The question here is at which biaxial strain in the (001) plane the volume per atom of Al2InN3 (I-4m2) reaches 11.841 Å³, within 0.020 Å³. It is answered with PBEsol calculations in VASP 6.6.1. Calculations for this entry are available only at -4.5, -3, -1.5 and 0 %.

The first run, at 0 %, gives 11.974 Å³. Given that stretching a crystal usually gives it more volume, a result that is too high calls for a move toward −1.5 %. The run there gives 11.828 Å³.

The result lies within the allowed deviation from the target, so the search ends after two runs. An interpolation between the runs places the exact value of 11.841 Å³ at roughly −1.37 %.